Calculations with r2SCAN+SOC in the unnamed plane-wave code are used to find, among 15 films that contain tantalum, a crystal with a density of states near the Fermi level of 0.55 states/eV per atom, within 0.03 states/eV per atom. The candidates are treated one at a time. Previous calculations have established the mean nearest-neighbour distance of each candidate. The table below presents these values.

| candidate | crystal structure | film | mean nearest-neighbour distance (Å) |
|---|---|---|---|
| YTa(001) | – | 10 Å, Ta at the surface | 3.13 |
| Ta3Nb2N5(10-10) | – | 7 Å, Nb at the surface | 2.07 |
| Ta8W(100) | I4/mmm | 19.6 Å | 2.78 |
| Zr2TaGe2(100) | P4/mbm | 10.4 Å | 2.68 |
| TaN(10-10) | P-62m | 7.4 Å | 2.08 |
| Ta3WMo2(101) | P4/mmm | 9.1 Å | 2.69 |
| Mg2TaPt3(110) | P4/mmm | 8.1 Å | 2.71 |
| Ta3V2N5(10-10) | – | 7 Å, V at the surface | 2.02 |
| TaSn2(101) | I4/mcm | 10.8 Å | 2.82 |
| Ta4NbC4(001) | I4/m | 4.4 Å | 2.15 |
| TaAlCu2(110) | P4/mmm | 10.1 Å | 2.54 |
| TaMoN(110) | P4/nmm | 10.8 Å | 2.15 |
| TaVC2(110) | P4/mmm | 4.3 Å | 2.06 |
| HfTa2C3(001) | I4/mmm | 13.5 Å | 2.19 |
| Ta4W(100) | I4/m | 3.6 Å | 2.67 |

As earlier results for films that contain tantalum show, those with a larger mean nearest-neighbour distance mostly have a higher density of states near the Fermi level as well, and this relationship informs the order in which candidates are examined.

1. Starting with TaMoN(110), the calculated density of states near the Fermi level is 0.35 states/eV per atom.
2. The result is below the target, which points to a crystal with a larger mean nearest-neighbour distance. For TaAlCu2(110), with a mean nearest-neighbour distance of 2.54 Å, the value obtained is 0.56 states/eV per atom.

TaAlCu2(110) meets the target with 0.56 states/eV per atom, after two runs.